The aim is to find which of 8 crystals of four elements has a band gap of 4.09 eV, to within 0.10 eV. The band gap is calculated with HSE06@PBE in GPAW, one candidate at a time. All crystal structures were relaxed beforehand with PBE. Known values of mean atomic mass for the candidates are as follows.

| candidate | mean atomic mass (u) |
|---|---|
| Y4ZrHfO10 (Amm2) | 49.08 |
| HfCd4SnO8 (P2/m) | 62.49 |
| Al3InAs2P2 (Pmm2) | 50.94 |
| Ba2TaBiO6 (I4/m) | 76.06 |
| KLuTeSe (Pmm2) | 105.16 |
| Hg2Pb2Te3Se (Cm) | 159.67 |
| Zn7HgSe7S (Pm) | 77.69 |
| Sr2ZnMoO6 (Fm-3m) | 43.26 |

Earlier results for crystals of four elements show that those with a higher mean atomic mass mostly have a smaller band gap. This trend, which holds for crystals of four elements, guides the choice of candidates.

Beginning with Zn7HgSe7S, the result is 1.53 eV. This is too low, so the next candidate has a lower mean atomic mass: Sr2ZnMoO6, with 43.26 u. It gives 4.02 eV. The search therefore ends here, after two runs, with this crystal as the answer.